Here I looked for the share of Si replaced by Ge that gives Si (P6_3/mmc) a mean nearest-neighbour distance of 2.3739 Å, allowing a deviation of 0.0050 Å. All runs used rev-vdW-DF2 in CP2K 2026.2. Keep in mind that we can only run the calculations at 0, 25, 50, 75 and 100 %, so the answer has to be one of those settings.

The first run, at 25 %, gives 2.3831 Å. Too high so far. To see which way the value moves, a second run was made at 75 %, with the result 2.4529 Å. This took the result further from the target. The next run is therefore on the other side, at 0 %, giving 2.3587 Å. No setting hits the target. The results for 0 % and 25 %, which are neighbours in the range, bracket 2.3739 Å, but neither is within the tolerance. The closer of the two is 25 %, at 2.3831 Å. A straight line between them reaches 2.3739 Å at about 16 %.